The task was to find the thickness of a film with (110) faces that brought the minimum direct gap of HgS (zinc blende) to 1.00 eV, within 0.05 eV. Each run was an r2SCAN calculation done in VASP. We restricted ourselves to 4.2, 8.3, 12.5 and 16.7 Å, because no calculations could be carried out at any other setting.

We started at 16.7 Å and got 0.52 eV. We had started at one end of the range, and the result there was already too low. Because no setting lay further out on that side, the search could only continue in the other direction. The next run used 12.5 Å and returned 0.71 eV. The direction was right and the step too small. A run further on, at 8.3 Å, gave 1.00 eV. This was close enough. The setting 8.3 Å gave 1.00 eV, and the search was finished after three runs.